We searched for the pressure that brought the lattice parameter c of Cs2SrV4O12 (P4/mmm) to 5.387 Å, within 0.010 Å, using PBEsol calculations performed with VASP 6.6.1. The grid of settings comprised 0, 1.5, 3 and 6 GPa only.

A first calculation was made at 0 GPa and gave 5.581 Å. The run so far had given a value that was too high. The next setting, 3 GPa, was taken on the side indicated because pressure usually shortens the lattice parameters. It yielded 5.468 Å. A linear estimate from the last two runs placed the target near 5.2 GPa, so the next run was made at 6 GPa, the closest available setting. It gave 5.382 Å. With this result inside the tolerance, the search ended.